**Finding the biaxial strain in the (001) plane that gives Al5GaP3N3 (Cm) its target in-plane stress**

For Al5GaP3N3 (Cm), we are looking for the biaxial strain in the (001) plane that gives an in-plane stress of 1.488 GPa within 0.100 GPa. Each run is a MACE-MPA-0 calculation in MACE 0.3.16. We can carry out the calculations at -1, -0.5, +0.5 and +1 %, and at no other settings.

At -0.5 %, the starting point, the result is -0.752 GPa.

Our current value is too low, and more stretching needs more tensile stress. That tells us which side to search, so the next setting was +1 %, giving 1.478 GPa.

That is within the tolerance, so the search ends here after two runs.